### Searching among films with (100) faces for a target ionisation energy

We want a crystal with an ionisation energy of 7.089 eV, within 0.100 eV, from a list of 9 films with (100) faces. Method: PBE, program: Quantum ESPRESSO, one candidate per run.

Each candidate's band gap is known from previous calculations and listed below.

| candidate | crystal structure | film | band gap (eV) |
|---|---|---|---|
| MgZnF4(100) | P-42_1m | 7.1 Å | 4.607 |
| Mg5Te2S3(100) | I-4m2 | 4.3 Å | 1.817 |
| Cd3Se2S(100) | I-4m2 | 6.5 Å | 1.491 |
| LaSbTe(100) | P4/nmm | 4.4 Å | 0.184 |
| TiSiO4(100) | Pmn2_1 | 5.7 Å | 2.888 |
| CaTa2O6(100) | P4_2/mnm | 9.8 Å | 3.020 |
| Ga2O3(100) | – | 12 Å, Ga at the surface | 2.035 |
| In3SbAsP(100) | – | 9 Å, As at the surface | 0.564 |
| Si3Pb2C5(100) | C2 | 15.0 Å | 0.925 |

The choice is guided by earlier results for films with (100) faces, where a larger band gap mostly came with a higher ionisation energy.

1. First candidate: In3SbAsP(100), with an ionisation energy of 4.688 eV.
2. That falls short. Trying a larger band gap with TiSiO4(100) (2.888 eV) gives 7.366 eV.
3. Too high, so we chose Ga2O3(100), with a smaller band gap of 2.035 eV. It gives 7.036 eV.

So this crystal is the one the search was after. Done after three runs.